Which of 10 crystals that contain zinc has a minimum direct gap of 0.8 eV, within 0.1 eV? We calculated the minimum direct gap with TASK in GPAW, one candidate at a time. The crystal structures had been relaxed beforehand with PBE.

The known mean atomic mass of every candidate is listed below.

| candidate | structure | mean atomic mass (u) |
|---|---|---|
| ZnCdTeSe | I-4m2 | 96.1 |
| ZnSiN2 | R3m | 30.4 |
| ZnCdTe2 | P-4m2 | 108.2 |
| HgZnTe2 | P6_3mc | 130.3 |
| ZnBeSe2 | I-42d | 58.1 |
| ZnHgSe2 | P6_3mc | 106.0 |
| ZnHgS2 | P6_3mc | 82.5 |
| Zn2TeS | P3m1 | 72.6 |
| MgZnCd2Te4 | I-4 | 103.1 |
| ZnAl2O4 | spinel | 26.2 |

Among crystals that contain zinc, a higher mean atomic mass mostly goes with a smaller minimum direct gap, according to earlier results. This trend guided the search.

1. ZnHgS2 was calculated first. It gives 1.5 eV.
2. The result exceeds the target. ZnCdTeSe, with its higher mean atomic mass of 96.1 u, gives 1.5 eV.
3. To lower the result, we chose ZnCdTe2, whose mean atomic mass is higher (108.2 u). This gives 2.0 eV.
4. For ZnCdTe2, the value went the wrong way. The mean atomic mass alone does not decide the result. To lower the result, we chose HgZnTe2, whose mean atomic mass is higher (130.3 u). This gives 0.8 eV.

It is therefore the crystal we were looking for. The search took four runs.